### AlGa2InO6 (R3): biaxial strain in the (0001) plane required for a given minimum direct gap

Calculations with HSE06@PBE in GPAW 26.7.0 were used to find at which biaxial strain in the (0001) plane the minimum direct gap of AlGa2InO6 (R3) came to 3.960 eV, within 0.010 eV. The geometries used here came from an earlier relaxation with PBE. At no setting other than -0.75, 0, +0.75 and +1.5 % was a run possible.

The run at 0 % came first and gave 4.052 eV.

The result was too high, and by itself it could not show the direction to take. A run at +0.75 % followed and gave 3.962 eV.

This was within the tolerance, and the search ended.